Here is the question. Which of these 15 crystals that contain magnesium has a minimum direct gap of 3.083 eV, within 0.200 eV? We calculate the minimum direct gap one candidate at a time, with r2SCAN+rVV10 in VASP. One point on the geometry. The structures come from an earlier relaxation with r2SCAN.

One thing is known in advance: the mean atomic mass. This table gives it for each candidate.

```
candidate	mean atomic mass (u)
Mg2ZnO3 (P-3m1)	27.0
Mg6ZnO7 (I4/mmm)	23.1
Mg3Zn3Cd2O8 (Cm)	38.9
MgHgSe2 (R3m)	95.7
MgHg4S5 (I-4)	98.7
MgSnO3 (R32)	38.2
MgCdSn2O4 (Pm)	54.8
Mg2ScNbO6 (P4/mmm)	28.2
Mg6Sb3As (R-3m)	58.6
MgO2 (Pa-3)	18.8
Mg4Ta2O9 (P-3c1)	40.2
Mg2TaN3 (C2/m)	45.3
CsMgI3 (P6_3/mmc)	107.6
MgZnS2 (R3m)	38.5
MgPbS2 (Pmmn)	73.9
```

Here is a rule of thumb for crystals that contain magnesium. When the mean atomic mass is higher, the minimum direct gap is mostly smaller. Earlier results support this, and we use it to choose. First up is Mg2TaN3, which gives 1.895 eV. The value is below the target. Next comes a crystal with a lower mean atomic mass: Mg6ZnO7, at 23.1 u. Its result is 4.551 eV. Draw a straight line through the last two results. It puts the target at a mean atomic mass of about 35.4 u. Of the crystals left, MgSnO3 comes nearest, at 38.2 u. It gives 3.059 eV. That result falls inside the tolerance. The search ends here with this crystal, after three runs.